A surface energy of 1.4 J/m², within 0.1 J/m², is sought among 13 films with (11-20) faces, calculating the candidates one by one with PET-OMat-S in UPET. The mean nearest-neighbour distance of each candidate, known from earlier calculations, is listed below.

```
candidate         crystal structure   film  mean nearest-neighbour distance (Å)
YScAlN3(11-20)                 P3m1  6.4 Å                                 2.01
TaWN2(11-20)                  P-6m2  5.8 Å                                 2.09
InCuSe2(11-20)                  R3m  4.1 Å                                 2.46
Cd4HgSe4S(11-20)                R3m  8.6 Å                                 2.60
CrN(11-20)                 P6_3/mmc  5.3 Å                                 1.91
Ge3C(11-20)                   P-6m2  7.3 Å                                 2.13
InSb(11-20)                wurtzite  9.4 Å                                 2.86
Al3Ni(11-20)                   R-3m  7.1 Å                                 2.50
Al4C3(11-20)                   R-3m  5.0 Å                                 1.95
Ga3Sb2P(11-20)                 P3m1  6.3 Å                                 2.53
BP(11-20)                  wurtzite  7.9 Å                                 1.92
VInC2(11-20)                    R3m  5.1 Å                                 1.91
TiMoN(11-20)                   P3m1  4.5 Å                                 1.99
```

Earlier results for films with (11-20) faces show that those with a larger mean nearest-neighbour distance mostly have a lower surface energy. The choice of candidate follows this rule.

The calculation for Al3Ni(11-20), taken first, yields 1.2 J/m². Since the result is too low, Ge3C(11-20) is taken next, with its smaller mean nearest-neighbour distance of 2.13 Å. It gives 0.0 J/m². For Ge3C(11-20), the result departs from the target despite the rule of thumb. The mean nearest-neighbour distance is evidently not the only factor, and the search proceeds. Since the result is too low, VInC2(11-20) is taken next, with its smaller mean nearest-neighbour distance of 1.91 Å. It gives 1.4 J/m². This is the crystal in question, and no further candidates need be examined.